### Search over pressure for a target volume per atom in Cu3Ir (Cmmm)

The question addressed here is what pressure gives Cu3Ir (Cmmm) a volume per atom of 11.91 Å³, within 0.04 Å³. It is answered by a sequence of PBEsol calculations in Quantum ESPRESSO. Calculations are available only at the following settings: 0, 4, 8 and 12 GPa.

A first calculation at 4 GPa returns 12.22 Å³.

So far the result is too high. It is known that pressure lowers the volume per atom. The search therefore moves to 8 GPa, which yields 11.99 Å³.

The change went the right way but fell short of the target. The setting is therefore moved further, to 12 GPa, where the result is 11.81 Å³.

The target of 11.91 Å³ is not reached within the tolerance at any available setting. It falls between the values obtained at 8 GPa and 12 GPa, which are neighbours in the list of settings. The setting 8 GPa gives the nearest value, 11.99 Å³, and linear interpolation suggests about 9.8 GPa for the target.